Which of 10 crystals of space group C2/m comes to a minimum direct gap of 1.856 eV, within 0.100 eV, is found by calculating the candidates one after another with r2SCAN in VASP 6.6.1. The atomic positions and cell shapes come from an earlier relaxation with PBE, a different method from the one used for the values themselves.

Each candidate comes with a known mean atomic mass, as listed here.

| candidate | mean atomic mass (u) |
|---|---|
| TiGe3O8 | 33 |
| Lu4ZrSe4O4 | 90 |
| Sc4InN5 | 36 |
| Lu4HfSe4O4 | 97 |
| Lu4TiSe4O4 | 87 |
| NaAuO2 | 63 |
| Y3InN4 | 55 |
| Ba2LaNbO6 | 60 |
| Ba2SnPbO6 | 70 |
| HfSi3O8 | 33 |

Among crystals of space group C2/m, a higher mean atomic mass has mostly gone together with a smaller minimum direct gap in earlier results, and the search makes use of this. The calculation for Lu4TiSe4O4, the first candidate, gives 0.445 eV. The result is below the target. Turning to a crystal with a lower mean atomic mass, we pick Ba2LaNbO6 (60 u) and get 3.622 eV. A linear estimate from the two latest results suggests a mean atomic mass of roughly 75 u. Among those not yet tried, Ba2SnPbO6 is nearest, with 70 u. Its result is 0.567 eV. Joining the last two results with a straight line points to a mean atomic mass near 66 u. The closest remaining candidate is NaAuO2, at 63 u, which yields 1.834 eV. With this, the target of 1.856 eV is met within the tolerance, and the search among the crystals is over.